# Finding a crystal with a given band gap among crystals of space group R3

The task: among 10 crystals of space group R3, find one with a band gap of 1.268 eV, give or take 0.050 eV. Each candidate is calculated separately with LDA, using VASP. Before these calculations, the crystal structures had been relaxed with PBE+D3(BJ). For every candidate the mean atomic mass is already known. Here it is:

```
candidate	mean atomic mass (u)
Hf3TeS5	91
CrWGe2Te6	115
MgGeBr6	72
Pt3Se5S	112
SnSb2O6	51
ZnGeBr6	77
TiPbCl6	58
Sn3Se5S	87
Pt3SeS5	92
Li2NbPS6	33
```

For crystals of space group R3, earlier results show the mean atomic mass and the band gap mostly moving in opposite directions, so a higher mean atomic mass suggests a smaller band gap. That guides our choice. Starting with ZnGeBr6, we get 1.196 eV. Since the result is too low, MgGeBr6 comes next. Its mean atomic mass of 72 u is lower. The calculation gives 1.288 eV. So this crystal is the one we were looking for.